## Search over biaxial strain in the (0001) plane for a target in-plane stress of Li3In2 (R-3m)

The aim was to find the biaxial strain in the (0001) plane that brings the in-plane stress of Li3In2 (R-3m) to -0.734 GPa, within 0.100 GPa. I calculated it with PET-OMat-S in UPET. The answer has to come from runs at -1, -0.5, +0.5 and +1 %, as I cannot run at any other setting.

My first run was at -0.5 %, and the result is -0.452 GPa.
So far the value is too high. Since more stretching needs more tensile stress, I moved to -1 %, which gives -0.939 GPa.
Neither -1 % nor -0.5 % gives a result within the tolerance, although -0.734 GPa lies between the two, and no setting lies between them. I report -1 % as the closest, at -0.939 GPa. A straight line through both results meets -0.734 GPa at about -0.79 %.